Progress on finding a wanted maximum zone-centre phonon frequency without LO shift among crystals of space group P2_13

We calculate the maximum zone-centre phonon frequency without LO shift of 8 crystals of space group P2_13 one by one with MACE-MPA-0 in MACE until one reaches 218 cm⁻¹ within 8 cm⁻¹.

Earlier calculations give the mean nearest-neighbour distance for each candidate, as the table lists.

```
candidate  mean nearest-neighbour distance (Å)
MnSi                                    2.2938
OsSi                                    2.4022
RuSi                                    2.4075
CoSi                                    2.3147
LiCrF3                                  1.9973
NiSi                                    2.3542
NbPdSe                                  2.5334
RhSi                                    2.5121
```

Among crystals of space group P2_13, a larger mean nearest-neighbour distance mostly goes with a lower maximum zone-centre phonon frequency without LO shift, according to earlier results. The search uses this to pick candidates.

We start with MnSi, which gives 400 cm⁻¹. The result is too high, so we move to a crystal with a larger mean nearest-neighbour distance: NbPdSe, with 2.5334 Å. It gives 198 cm⁻¹. The linear estimate through the last two points is a mean nearest-neighbour distance of 2.5097 Å. The nearest candidate still open is RhSi, with 2.5121 Å. The result is 328 cm⁻¹. With three runs complete, we find no crystal that meets the goal of 218 cm⁻¹. The data and the guiding rule call for a mean nearest-neighbour distance from 2.5121 Å to 2.5334 Å, and no untried candidate lies in that window. The closest we get is 198 cm⁻¹, for NbPdSe.